# Matching a desired minimum direct gap across crystals that contain gallium

The aim was to identify, among 8 crystals that contain gallium, a crystal whose minimum direct gap is 3.0 eV to within 0.1 eV, with each candidate calculated in turn by PBE+D3(BJ) in ABINIT 10.8.3. The geometries were taken from earlier relaxations performed with PBEsol.

The following table lists the mean atomic mass, already known, for each of the candidates.

| candidate | structure | mean atomic mass (u) |
|---|---|---|
| GaInP2 | R3m | 61.6 |
| Al2Ga3As2P3 | Imm2 | 50.6 |
| Al2GaN3 | P3m1 | 27.6 |
| Al4GaInP6 | C222 | 39.9 |
| Al2Ga2B3As7 | I-4m2 | 53.6 |
| Ga3AlN4 | P3m1 | 36.5 |
| AlGa3In2N6 | P3m1 | 45.8 |
| AlGa3In2P6 | P3m1 | 54.3 |

In earlier results for crystals that contain gallium, crystals with a higher mean atomic mass mostly had a smaller minimum direct gap, which guides the selection here. A first calculation for Al2Ga2B3As7 gives 0.6 eV. Since the result falls short of the target, we moved to a lower mean atomic mass and calculated Al2GaN3 (27.6 u), obtaining 3.0 eV. As this value agrees with 3.0 eV within the tolerance, this is the crystal sought, and the search ends here.